Search among crystals that contain hydrogen for a target longitudinal speed of sound

This section looks for a longitudinal speed of sound of 5.266 km/s among 12 crystals that contain hydrogen, with a tolerance of 0.200 km/s. Calculations use SevenNet-l3i5 in SevenNet and are done one by one. Known values of the mean atomic mass for all candidates:

| candidate | structure | mean atomic mass (u) |
|---|---|---|
| NaSb3H2O9 | P-1 | 35.6 |
| La2HSe2F | P-6m2 | 76.0 |
| Na2HIO | Pnma | 38.0 |
| KBe2BH2O3 | R32 | 13.1 |
| Na4InBH8Cl2O8 | P-4m2 | 17.7 |
| La2HSeSF | P-6m2 | 68.1 |
| BaHF | half-Heusler | 52.4 |
| SrCaH4 | Pmn2_1 | 22.0 |
| BaCaH4 | Pmn2_1 | 30.2 |
| CrH2 | fluorite | 18.0 |
| La2HC | R-3m | 72.7 |
| Na2HCl | R-3m | 20.6 |

Among crystals that contain hydrogen, earlier results link a higher mean atomic mass to a lower longitudinal speed of sound in most cases. We use this to choose. A first calculation on La2HSe2F gives 4.539 km/s. The result falls short of the target. We move to La2HSeSF, with a lower mean atomic mass of 68.1 u, and get 4.686 km/s. A linear estimate from the last two results gives a mean atomic mass of about 36.9 u. The closest remaining candidate is Na2HIO (38.0 u), which gives 2.634 km/s. Na2HIO did not follow the expected trend. Its result moved away from the target, so the mean atomic mass does not explain everything. The search continues. To bring the value up, a crystal with a lower mean atomic mass is chosen. This is KBe2BH2O3 (13.1 u), which gives 7.722 km/s. Drawing a straight line through the last two results gives a mean atomic mass near 25.1 u. Next is SrCaH4, with 22.0 u. It gives 5.250 km/s. This is the crystal sought. The search ends after five runs.